Screening crystals of four elements for a target formation energy

The task is to find, among 12 crystals of four elements, a crystal whose formation energy is -0.442 eV/atom within 0.100 eV/atom. Each candidate is computed in turn with r2SCAN in GPAW 26.7.0. From earlier calculations we already have the mean nearest-neighbour distance for every candidate:

| candidate | structure | mean nearest-neighbour distance (Å) |
|---|---|---|
| Zn5HgTe3S3 | P3m1 | 2.46 |
| SnBiSbTe4 | I-4m2 | 3.10 |
| ScAlTl2F8 | I4/mmm | 2.04 |
| CaHf2PbO6 | Amm2 | 2.13 |
| Zr2TiPtSi4 | Pm | 2.51 |
| Y2MgAg2Sn | P3m1 | 2.88 |
| GaInBiAs | P-4m2 | 2.64 |
| AlGaCu2O4 | P-3m1 | 1.89 |
| Mg3HgSe2S2 | P3m1 | 2.51 |
| Mg2GeSnP4 | I-4 | 2.41 |
| VRuCN | P3m1 | 2.04 |
| SrMnSbF | P4/nmm | 2.63 |

For crystals of four elements, a larger mean nearest-neighbour distance mostly goes with a higher formation energy, as earlier results show. We use this to choose.

To start, we take ScAlTl2F8, which gives -3.340 eV/atom. As the value falls short of the target, the next candidate should have a larger mean nearest-neighbour distance. This is Y2MgAg2Sn, at 2.88 Å, which gives -0.402 eV/atom. Since this crystal meets the target, the search is complete after two runs.